A search among crystals of space group Cm for a chosen shear modulus

In this section I look among 10 crystals of space group Cm for one whose shear modulus is 76.0 GPa, to within 2.0 GPa. Each candidate was calculated in turn with SevenNet-0, using SevenNet. The table below gives the volume per atom for each candidate, as obtained in earlier calculations.

```json
[
  {"candidate": "Si7Ge4Pb", "volume per atom (Å³)": 23.18},
  {"candidate": "AlGaIn2Sb4", "volume per atom (Å³)": 33.28},
  {"candidate": "Ba3InCdSb4", "volume per atom (Å³)": 36.73},
  {"candidate": "Sc2TaNbAgAu", "volume per atom (Å³)": 19.59},
  {"candidate": "TaAg2Pt2", "volume per atom (Å³)": 16.57},
  {"candidate": "Ni3Sn2Bi2", "volume per atom (Å³)": 19.80},
  {"candidate": "AlMoB3", "volume per atom (Å³)": 10.31},
  {"candidate": "LaGdY10", "volume per atom (Å³)": 33.01},
  {"candidate": "Al2GaInSiO8", "volume per atom (Å³)": 10.76},
  {"candidate": "Lu2AlGaO6", "volume per atom (Å³)": 12.06}
]
```

In earlier results for crystals of space group Cm, the volume per atom and the shear modulus have mostly moved in opposite directions, a larger volume per atom going with a lower shear modulus. I follow this trend in picking the next candidate. The first candidate is Si7Ge4Pb, with a shear modulus of 23.9 GPa. As the value is too low, I went on to AlMoB3, whose volume per atom of 10.31 Å³ is smaller. The calculation gives 75.3 GPa. With this, I have found the crystal sought. The search took two runs.